Using PBE in VASP 6.6.1, we search for the biaxial strain in the (0001) plane at which the band gap of MgZnO2 (R-3m) equals 2.296 eV, give or take 0.010 eV. Since calculations could be done at -1.5, -0.75, 0, +0.75 and +1.5 % only, the question must be answered among these values.

The search opens with a run at +0.75 %, which gives 2.344 eV. The value is above the target. With only one point we cannot tell the direction, so we try +1.5 % as well, which gives 2.291 eV. The result is therefore acceptable and no further runs are needed.